The aim here is to find, among 9 crystals of space group Immm, one with a maximum zone-centre phonon frequency without LO shift of 249.6 cm⁻¹ to within 10.0 cm⁻¹. Each candidate is calculated in turn using SevenNet-l3i5 in SevenNet 0.13.0. From earlier calculations, we have the following values of volume per atom for the candidates.

```json
[
  {"candidate": "Mg5Zn2O7", "volume per atom (Å³)": 9.8},
  {"candidate": "HfMo3O8", "volume per atom (Å³)": 12.3},
  {"candidate": "GaSnCl5", "volume per atom (Å³)": 29.4},
  {"candidate": "NiPd2Si6", "volume per atom (Å³)": 15.2},
  {"candidate": "GaSnBr5", "volume per atom (Å³)": 35.3},
  {"candidate": "Mg2HgO3", "volume per atom (Å³)": 11.7},
  {"candidate": "GaSnF5", "volume per atom (Å³)": 16.3},
  {"candidate": "Ag3SF2", "volume per atom (Å³)": 16.5},
  {"candidate": "Hf3Mo2N5", "volume per atom (Å³)": 11.3}
]
```

Looking at earlier results for crystals of space group Immm, a larger volume per atom usually comes with a lower maximum zone-centre phonon frequency without LO shift. The search makes use of this.

The first candidate is GaSnBr5, with a maximum zone-centre phonon frequency without LO shift of 162.9 cm⁻¹. The last result is too low, which points to a crystal with a smaller volume per atom. For GaSnCl5, with 29.4 Å³, we get 253.9 cm⁻¹. It therefore matches the target of 249.6 cm⁻¹, and the search is complete.